Which crystal, of 10 crystals that contain oxygen, reaches a band gap of 2.10 eV, within 0.20 eV? Candidates are calculated singly with PBE+SOC in SIESTA. Structures had been relaxed with PBEsol before these calculations.

The mean atomic mass of each candidate is already known:

```
candidate,structure,mean atomic mass (u)
RbAlO2,Fd-3m,36
Si2SnO6,C2,30
Bi2SeO2,I4/mmm,106
Si3GeO8,C2,24
TiSi2O6,C2,22
InAgO2,R-3m,64
Bi2SO2,I4/mmm,96
Zn2SiSnO6,R3,37
Si2GeO6,C2,25
NaInO2,R-3m,42
```

In earlier results for crystals that contain oxygen, mean atomic mass and band gap mostly move in opposite directions. A candidate with a higher mean atomic mass is therefore expected to have a smaller band gap. Starting with Bi2SeO2 gives 0.29 eV. Since the value is too low, InAgO2 is tried next for its lower mean atomic mass of 64 u. It gives 0.33 eV. The last result is too low. A lower mean atomic mass points to RbAlO2 (36 u), which gives 3.51 eV. A linear estimate from the last two results gives a mean atomic mass of about 48 u. The closest remaining candidate is NaInO2, with 42 u. It gives 0.92 eV. The last two results, joined by a straight line, reach the target at a mean atomic mass of about 39 u. Of those left, Zn2SiSnO6 (37 u) is closest. It gives 2.46 eV. The search stops here. Judging by the results and the rule that guided the search, a crystal with 2.10 eV should have a mean atomic mass from 37 u to 42 u. No candidate still untried has a mean atomic mass in that window. The closest was Zn2SiSnO6, with 2.46 eV.